We search 8 crystals that contain arsenic for a band gap of 0.256 eV, within 0.030 eV, running PBEsol in GPAW with local orbitals for one candidate at a time. These calculations start from structures that had already been relaxed with r2SCAN. For each candidate, the mean atomic mass is known in advance:

```
candidate,structure,mean atomic mass (u)
Be2SiGeAsP3,P1,35.8
GaAsS4,I-4,45.5
Sc2In2As3F3,C2,60.1
Al3GaIn2Sb2As4,C2,77.0
ZnSiAs2,Ama2,60.8
AlGa3In2Sb2As4,C2,84.1
Be2SiGeAs3P,P1,46.8
PdAs2,Pa-3,85.4
```

Earlier results for crystals that contain arsenic point to a trend. A higher mean atomic mass mostly comes with a smaller band gap, so we pick candidates accordingly. We start with AlGa3In2Sb2As4. Its band gap comes out as 0.000 eV. That's too low, so next is a crystal with a lower mean atomic mass: Al3GaIn2Sb2As4, at 77.0 u. It gives 0.248 eV. The result is close enough to 0.256 eV, so we have found the crystal we were after.